The question is at which biaxial strain in the (110) plane the mean nearest-neighbour distance of La2CuO4 (I4/mmm) reaches 2.1572 Å, within 0.0020 Å. We answer it with PBE calculations in SIESTA. The available runs are at 0, +1.2, +2.4 and +3.6 % only.

Starting from 0 %, we obtain 2.1460 Å. The value so far is too low. Since stretching a crystal usually moves its atoms apart, the next setting to try is +1.2 %, and it gives 2.1577 Å. That lands within the tolerance around the target 2.1572 Å, and we stop. If we interpolate, the exact value 2.1572 Å falls at roughly +1.15 %.